Which of 13 crystals of space group P3m1 comes to a mean nearest-neighbour distance of 2.698 Å, within 0.020 Å, is found by calculating the candidates one after another with PW91 in VASP.

The mean atomic mass needs no new calculation, since it is known for every candidate. Here it is.

\begin{tabular}{lr}
\hline
candidate & mean atomic mass (u) \\
\hline
Ga2InAsP2 & 65.2 \\
Cd3TeSeS & 96.0 \\
ZrHfVO6 & 46.3 \\
Si3Ge9Sn4 & 75.8 \\
BaGeCO & 59.5 \\
Zn3TeSeS & 72.5 \\
BaSnCO & 71.0 \\
LiInTe2 & 94.2 \\
Zn2CdHgS4 & 71.5 \\
MgCdTeS & 74.1 \\
TiTaSi & 85.6 \\
HfMoPC & 79.4 \\
LaYO3 & 55.2 \\
\hline
\end{tabular}

The choice of candidates is guided by what earlier results show for crystals of space group P3m1: a higher mean atomic mass usually comes with a larger mean nearest-neighbour distance.

First in line is BaGeCO, with a result of 2.106 Å.

Since the value falls short, the search moves to LiInTe2, whose mean atomic mass of 94.2 u is higher. It gives 2.758 Å.

To bring the value down toward the target, we take HfMoPC, with a lower mean atomic mass of 79.4 u. Its result is 2.326 Å.

The result is below the target. Turning to a crystal with a higher mean atomic mass, we pick TiTaSi (85.6 u) and get 2.697 Å.

This result is within the tolerance, and so this crystal is the answer to the search.